The band gap of BN (P-6m2) as a function of number of layers: locating a target value

The aim here is to find the number of layers at which the band gap of BN (P-6m2) comes to 4.96 eV, within 0.01 eV. Each step is an r2SCAN calculation run in VASP. The geometries used here come from an earlier relaxation with r2SCAN+rVV10. Since calculations could be done at 1, 2, 3 and 5 layers only, the question must be answered among these values.

The search opens with a run at 3 layers, which gives 5.02 eV. We are above the target, but one result is not enough to fix the direction. A run at 5 layers gives 4.96 eV. That is close enough to 4.96 eV, and the search stops after two runs.